Which of 15 crystals that contain cadmium has an effective electron mass of 0.478 mₑ, within 0.020 mₑ? To answer this, the effective electron mass was calculated one candidate at a time using PBE in CP2K 2026.2. The following table summarises the minimum direct gap of each candidate as known from earlier calculations.

| candidate | minimum direct gap (eV) |
|---|---|
| MgCdC2S6 (R-3) | 1.4 |
| CdSnO3 (R-3) | 0.9 |
| Cd3TeSeS (Imm2) | 0.4 |
| MgZn2Cd2O5 (R3m) | 0.3 |
| MgCd2HgSe4 (Pmm2) | 0.4 |
| MgCd3F8 (Immm) | 3.6 |
| Mg2CdHgTe4 (Cm) | 0.9 |
| ZnCdF4 (I4_1/amd) | 2.9 |
| Zn5CdSe2S4 (P3m1) | 1.3 |
| ZnGa4CdO8 (F-43m) | 1.8 |
| V2CdO6 (C2/m) | 2.5 |
| Ga2CdO4 (Cc) | 0.8 |
| RbScCdN2 (P-4m2) | 1.3 |
| Mg2Cd3Te4Se (Cm) | 1.1 |
| Li2CdSiO4 (C2/m) | 2.6 |

For crystals that contain cadmium, earlier results indicate that a larger minimum direct gap usually goes together with a larger effective electron mass. This helped in deciding which candidate to try. The first calculation was done for Mg2Cd3Te4Se, and the result is 0.103 mₑ. Because the last result is too low, MgCdC2S6 was taken next, as its minimum direct gap of 1.4 eV is larger, and the calculation gives 0.494 mₑ. That is within the tolerance, which identifies this crystal as the one being searched for.